The question considered here is which of 11 crystals of two elements reaches a volume per atom of 16.2 Å³ to within 0.5 Å³. Calculations in VASP with TM address it, candidate by candidate.

The following table lists the known mean atomic mass of each candidate.

```
candidate           mean atomic mass (u)
MnTe (zinc blende)                 91.27
Pd3Ru (Cu3Au type)                105.08
CrB3 (R-3m)                        21.11
BN (zinc blende)                   12.41
YN (rock salt)                     51.46
IrO2 (rutile)                      74.74
PtSb (NiAs type)                  158.42
ScAl2 (P6/mmm)                     32.97
ZnPd3 (Cmmm)                       96.16
Ta4Al3 (P6/mmm)                   114.96
Al5Ru (I4/mcm)                     39.33
```

Earlier results for crystals of two elements show that those with a higher mean atomic mass mostly also have a larger volume per atom. This tendency guides the choice of candidates here.

1. For YN, the first crystal considered, the volume per atom comes out as 14.6 Å³.
2. Since the result falls short of the target, the next candidate is chosen with a higher mean atomic mass. This is IrO2, with a mean atomic mass of 74.74 u, and its calculation yields 10.8 Å³.
3. The value obtained for IrO2 moved in the wrong direction, indicating that the mean atomic mass is not all that governs the result. Since the result falls short of the target, the next candidate is chosen with a higher mean atomic mass. This is Ta4Al3, with a mean atomic mass of 114.96 u, and its calculation yields 16.4 Å³.

The deviation from the target lies within the tolerance. This crystal is accordingly the one sought, found after three runs.